The question is which biaxial strain in its plane brings the mean nearest-neighbour distance of PtSeS (single layer) to 2.459 Å, within 0.001 Å. Calculations with SevenNet-0 in SevenNet answer it. Runs are possible only at -0.8, 0, +0.8 and +1.6 %.

The search starts at +0.8 %. The result is 2.463 Å.

The value so far is too high. It is known that stretching a crystal usually moves its atoms apart. This points to -0.8 %. The run there gave 2.456 Å.

A straight line through the last two results points to roughly -0.11 %. The next run uses 0 %, the nearest setting. It yields 2.459 Å.

This is close enough to 2.459 Å. The search is complete.